## Target mean nearest-neighbour distance for InSe (P-6m2) through adjustment of the biaxial strain in the (0001) plane

This section describes a search: at which biaxial strain in the (0001) plane does the mean nearest-neighbour distance of InSe (P-6m2) come to 2.6290 Å, within 0.0030 Å? The calculations were done with LDA, using SIESTA. We can run the calculation at -3, -1.5, 0, +1.5 and +3 %, and at no other setting.

Our starting point is 0 %, which gives 2.6438 Å.

The result so far is too high, and stretching a crystal usually moves its atoms apart. On that basis the search continues with -1.5 %, which returns 2.6305 Å.

That is close enough to the target of 2.6290 Å, and the search stops after two runs.